# GaSb (zinc blende): finding the share of Ga replaced by Al that gives the wanted maximum zone-centre vibration frequency

For GaSb (zinc blende), which share of Ga replaced by Al gives a maximum zone-centre vibration frequency of 328.6 cm⁻¹? A result within 1.0 cm⁻¹ counts. We find out with PBE in VASP. Pick from 25, 50, 75 and 100 %. Those are the only settings we can run.

At 25 %, the first run gives 299.9 cm⁻¹. Since the first setting was at the end of the list and gave a value that is too low, the remaining settings all lie on one side. We take 50 %. The result is 315.8 cm⁻¹. A straight line through the last two runs reaches the target at about 70 %. The nearest available setting is 75 %. It gives 318.9 cm⁻¹. The value moved toward the target, but not all the way. The next setting is 100 %, further on. There we get 328.1 cm⁻¹. That is within the tolerance, so the search stops here.